At what strain along [010] under uniaxial stress does MgZnO2 (Pmn2_1) reach a volume per atom of 12.18 Å³, to within 0.01 Å³? Calculations with MACE-MPA-0 in MACE can settle this. Only the following settings are available for the runs: -3, -2, -1 and 0 %.

A first calculation at −1 % comes out at 12.22 Å³. The value so far is too high. Since stretching a crystal usually gives it more volume, the next setting to try is −2 %, and that gives 12.18 Å³. That is within the tolerance, so the search stops here.